Which biaxial strain in the (110) plane brings Hf2N (rutile) to the wanted density

At which biaxial strain in the (110) plane does Hf2N (rutile) reach a density of 13.9 g/cm³, within 0.1 g/cm³? I worked this out with PBEsol calculations in VASP. Keep in mind that the calculations can only be done at -2.4, -1.2, 0, +1.2 and +2.4 %.

The run at 0 % came first, with 13.7 g/cm³. With the current value too low, and given that stretching a crystal usually lowers its density, the sensible next step was -1.2 %. It produced 13.9 g/cm³. This lands close enough to the target of 13.9 g/cm³, and the search ended after two runs.